Which of the crystals of four elements has the wanted band gap

This section searches 9 crystals of four elements for one with a band gap of 3.6 eV. A deviation of 0.1 eV is allowed. Each candidate is calculated separately with revPBE+D3(BJ) in Quantum ESPRESSO. These calculations start from structures that had already been relaxed with r2SCAN.

The mean atomic mass does not need to be calculated. The table lists it for every candidate.

```
candidate   structure  mean atomic mass (u)
Mg3Si2GeP6       P31m                 32.30
Zn3TeSeS         P3m1                 72.46
Cd10Te8SeS         Pm                112.80
Si2GeSnO8          P3                 31.29
CaMgGe4O10         P1                 32.18
Al2GaInSb4      P-42m                 90.69
ZnCdSeS            Pm                 72.21
NaSrInHg       P4/nmm                106.50
Hg3TeSeS         P3m1                140.07
```

We use a trend to guide the search. For crystals of four elements, earlier results link a higher mean atomic mass to a smaller band gap in most cases.

1. The first candidate is Hg3TeSeS. Its band gap comes out as 0.0 eV.
2. This result is too low. So the next candidate should have a lower mean atomic mass. I chose Mg3Si2GeP6, with a mean atomic mass of 32.30 u. It gives 0.0 eV.
3. The value lies below the target. A crystal with a lower mean atomic mass is therefore next. This is Si2GeSnO8, at 31.29 u. The result is 3.6 eV.

The target of 3.6 eV is met within the tolerance. The search over crystals took three runs.